The band gap of Hf2TiSe5S (P3m1) depends on the biaxial strain in the (0001) plane. Which biaxial strain in the (0001) plane gives 0.234 eV, within 0.008 eV? r2SCAN+D3(BJ) calculations in VASP 6.6.1 are used to find out. Runs are available only at 0, +0.5, +1 and +1.5 %.

At 0 %, the first run gives 0.181 eV. First run: extreme setting, value too low. Remaining settings lie on one side. Run at +0.5 % gives 0.234 eV. This is within the tolerance. The search ends.